# Lattice parameter a of CdSe (zinc blende) as a function of share of Se replaced by S

The question considered here is at which share of Se replaced by S the lattice parameter a of CdSe (zinc blende) reaches 6.007 Å, to within 0.010 Å. It is answered by calculations with PBE in Quantum ESPRESSO. Only the settings 0, 25, 50, 75 and 100 % are accessible to calculation.

At 50 %, the starting point, the result is 6.068 Å.

Being too high, this value calls for a second run, since the direction of change cannot be inferred from one result. At 25 % the value is 6.135 Å.

On a linear estimate from the preceding two runs, the target should be met near 73 %. The next run is at 75 %, the nearest setting available, and gives 6.002 Å.

This result agrees with the target of 6.007 Å within the tolerance, and the search ends after three runs.